Which of 9 crystals that contain tin has a formation energy of -0.866 eV/atom, within 0.100 eV/atom? Each candidate is calculated in turn. The calculations use PBE in SIESTA. The volume per atom of every candidate is known from earlier calculations. It is listed below.

```
candidate      structure  volume per atom (Å³)
ZnSnO3              C2/m                 12.92
Si5SnC2            P-42m                 16.27
LaRhSn             P-62m                 23.57
ZnAg2SnS4          I-42m                 24.10
HfSnO4             P-4m2                 11.83
NiCuAg2Au4Sn4       C2/m                 19.90
NiAuSn2               R3                 20.68
Sr2TaSnO6         P4/mmm                 14.42
BaHf2SnO6         P4/mmm                 14.58
```

Earlier results for crystals that contain tin show a trend. Those with a larger volume per atom mostly have a higher formation energy. This guides the choice. The rule applies only to crystals that contain tin.

1. The search starts with ZnAg2SnS4. The result is -0.364 eV/atom.
2. The result is above the target. So a crystal with a smaller volume per atom comes next: LaRhSn, at 23.57 Å³. It yields -0.848 eV/atom.

That is the crystal looked for. No further candidates are needed.